Which of 11 crystals of four elements has a volume per atom of 13.2 Å³, within 0.7 Å³, is examined here with PET-MAD-S 1.6 in UPET, the volume per atom being calculated for one candidate at a time. The table below lists the known mean atomic mass of each candidate.

| candidate | structure | mean atomic mass (u) |
|---|---|---|
| LiCu4Bi2P | P4/mmm | 88.76 |
| Sc6GaBiC2 | P4/mmm | 57.25 |
| AlB3P2N2 | Cm | 18.67 |
| VCdBiO6 | P-1 | 52.04 |
| MgPb3Te2Se2 | R3m | 132.38 |
| BeSn2PbAs4 | I-4 | 94.17 |
| Cu4BN2Cl | P4/mmm | 41.06 |
| Zr2NbV2Re | C2/m | 93.91 |
| Cd5TeSe2S2 | I4mm | 91.17 |
| Hg6TeSe3S2 | Pm | 136.01 |
| Ba2VInO6 | P4/mmm | 53.64 |

The choice of candidates was guided by earlier results for crystals of four elements, according to which those with a higher mean atomic mass mostly show a larger volume per atom. The first crystal examined is Zr2NbV2Re, and its volume per atom is 17.8 Å³. To lower the result, a crystal with a lower mean atomic mass is selected: Sc6GaBiC2 (57.25 u). Its calculation yields 18.3 Å³. The result for Sc6GaBiC2 moved away from the target, contrary to the rule of thumb, so the mean atomic mass alone does not decide the outcome. The search is nevertheless continued. To lower the result, a crystal with a lower mean atomic mass is selected: AlB3P2N2 (18.67 u). Its calculation yields 10.1 Å³. Linear estimation based on the previous two results points to a mean atomic mass of about 33.26 u. Accordingly, Cu4BN2Cl, with 41.06 u, is calculated next, giving 12.0 Å³. A straight line through the last two results places the target at a mean atomic mass of about 55.20 u. Of the remaining candidates, Ba2VInO6 comes nearest (53.64 u) and gives 13.6 Å³. The target of 13.2 Å³ is reached within the tolerance, and the search was completed after five runs with this crystal.